### Tuning the density of Mo (bcc) by biaxial strain in the (001) plane

Calculations with PW91 in VASP are used to find the biaxial strain in the (001) plane at which the density of Mo (bcc) comes to 10.264 g/cm³, to within 0.020 g/cm³. Calculations are available only at -1.6, -0.8, 0, +0.8 and +1.6 %.

Starting at 0 %, the calculation gives 10.048 g/cm³.
So far the result is too low. It is known that stretching a crystal usually lowers its density. The search therefore moves to -1.6 %, and the result there is 10.263 g/cm³.
With this result inside the tolerance, the search is complete after two runs.